Goal: find which of 12 crystals that contain germanium has an effective hole mass of 0.5 mₑ, within 0.1 mₑ. We calculate the effective hole mass one candidate at a time with rev-vdW-DF2 in VASP 6.6.1. Earlier calculations give the minimum direct gap for all candidates, collected in this table.

\begin{tabular}{lrr}
\hline
candidate & structure & minimum direct gap (eV) \\
\hline
Ge2NF & Pmn2\_1 & 0.9 \\
ZrGeO3 & I4/m & 2.0 \\
SrGeS2 & Pmc2\_1 & 1.0 \\
MgGeO2 & Cm & 2.0 \\
GeBi2Te3Se & R3m & 0.3 \\
GeO & Pnma & 1.7 \\
MgHfGe2O5 & P3m1 & 1.0 \\
Ge2Bi2Te5 & P-3m1 & 0.5 \\
Ge3SO6 & P2\_1/m & 3.3 \\
CaGeCl4 & P4/nmm & 3.2 \\
SiGe & Pmm2 & 0.6 \\
GeSnTeS & R3m & 0.4 \\
\hline
\end{tabular}

For crystals that contain germanium, past results show minimum direct gap and effective hole mass mostly rising together: a larger minimum direct gap, a larger effective hole mass. That steers the search.

Starting with ZrGeO3: 1.7 mₑ. Since the value exceeds the target, the next candidate is SrGeS2, whose minimum direct gap is smaller at 1.0 eV. Its result is 0.5 mₑ. This one fits 0.5 mₑ within the tolerance, so the search ends here after two runs.